### Lattice parameter a of GaPO4 (P3_121) as a function of share of Ga replaced by Al

Task: find the share of Ga replaced by Al at which the lattice parameter a of GaPO4 (P3_121) reaches 5.0181 Å, within 0.0030 Å. Calculations with PBE in VASP. Runs are available only at 0, 33.3, 66.7 and 100 %.

The first calculation, at 66.7 %, gives 5.0466 Å. To see which way to go from a value that is too high, run at 0 %. It gives 5.0098 Å.

Bracketed by 0 % and 66.7 %. Run at 33.3 %, in between: 5.0265 Å. Between 0 % and 33.3 %, which are neighbours among the available settings, the result passes 5.0181 Å, but neither run is within tolerance. Best available: 0 %, 5.0098 Å. Estimated crossing by linear interpolation: about 17 %.

Summary of all runs above, oldest first:

| share replaced (%) | a (Å) |
|---|---|
| 66.7 | 5.0466 |
| 0 | 5.0098 |
| 33.3 | 5.0265 |